For MnB (Cmcm), we look for the biaxial strain in the (001) plane at which the volume per atom comes to 8.38 Å³, within 0.02 Å³. Each run is a calculation with PBEsol in the unnamed code. Calculations are available only at the following settings: 0, +1, +2 and +3 %.

We start at 0 % and obtain 8.05 Å³. The value so far is too low. Since stretching a crystal usually gives it more volume, the next setting should lie on the side this indicates, so we try +1 %. It gives 8.16 Å³. If we draw a straight line through the last two results, it meets the target near +3.0 %. We run at +3 %, the closest setting available, and obtain 8.37 Å³. This is within the tolerance of the target, so the search ends here.